## Matching a prescribed minimum direct gap within a set of crystals that contain zinc

The question here is which of 15 crystals that contain zinc has a minimum direct gap of 4.40 eV, within 0.20 eV. The minimum direct gap is calculated for one candidate at a time with PBE0@PBE in GPAW 26.7.0. Prior to the calculations reported here, each structure was relaxed with PBEsol. The mean atomic mass is already known for every candidate and is listed below.

```
candidate          mean atomic mass (u)
Zn3N2O8 (P2_1/c)                     27
Zn3Se2S (Imm2)                       64
ZnBe3O4 (I-42m)                      20
ZnCd3S4 (Cm)                         66
BaZnSO (Cmcm)                        63
Zn3Te2S (I-4m2)                      81
NbZn2BiN4 (Pm)                       61
Zn3Cd3Te5Se (Cm)                    104
CaZnF4 (Cmmm)                        30
Li2Zn3Te4 (P-43m)                    80
Zn3SeS2 (P3m1)                       57
CaZnO2 (P-4m2)                       34
Zn2Sn3O8 (C2/m)                      47
ZnSO4 (F-43m)                        27
CdZnS2 (Cm)                          60
```

As earlier results for crystals that contain zinc show, those with a higher mean atomic mass tend to have a smaller minimum direct gap, which serves as a guide in choosing candidates.

Starting with CdZnS2, the calculation gives 3.31 eV. Too low a result points to a lower mean atomic mass, and Zn2Sn3O8, at 47 u, is calculated next, yielding 3.95 eV. From a straight line through the last two points, a mean atomic mass of about 38 u should meet the target. The nearest candidate left is CaZnO2, at 34 u, giving 4.25 eV. This crystal is therefore the one that was sought.